**Selecting among crystals that contain boron by formation energy**

Using PBEsol in Quantum ESPRESSO, we calculate the formation energy of 9 crystals that contain boron one by one until we find a value within 0.0500 eV/atom of 0.3008 eV/atom. The candidates and their known mean atomic mass are listed below.

```
candidate  structure  mean atomic mass (u)
Ta2VB6          R-3m                  53.1
AlB2PN2           Cm                  17.9
In2BSb2P        Imm2                  85.8
Ga2BSb2As      I-4m2                  78.1
InB3N4         P-43m                  25.4
NaBBr4          Cmcm                  58.9
GaBSbN           R3m                  54.1
Al2BAs3         P3m1                  48.3
Sc2AlBN4         R3m                  23.0
```

Earlier results for crystals that contain boron show that those with a higher mean atomic mass mostly have a higher formation energy. We use this to guide the choice of the next candidate. The calculation for Sc2AlBN4, our first candidate, returns -1.0217 eV/atom. To bring the value up toward the target, we try a higher mean atomic mass. In2BSb2P, at 85.8 u, gives 0.2804 eV/atom. That meets the requirement, and this crystal is the one the search was after. The search took two runs.